**Finding the thickness of a film with (110) faces at which SrS (rock salt) reaches a chosen band gap**

For SrS (rock salt), we look for the thickness of a film with (110) faces at which the band gap comes to 2.327 eV, allowing a deviation of 0.030 eV. Each run uses revPBE+D3(BJ) in CP2K 2026.2. Calculations are available only at the following settings: 4.2, 8.5, 12.7 and 16.9 Å.

The first run, at 12.7 Å, gives 2.159 eV. One run cannot show whether to increase or decrease the setting, and the value is too low. At 16.9 Å we obtain 2.068 eV. The last step took us away from the target. At 4.2 Å, on the other side, the result is 2.734 eV. The results at 4.2 Å and 12.7 Å bracket the target. At 8.5 Å, in between, we obtain 2.326 eV. With this result inside the tolerance, the search ends after four runs.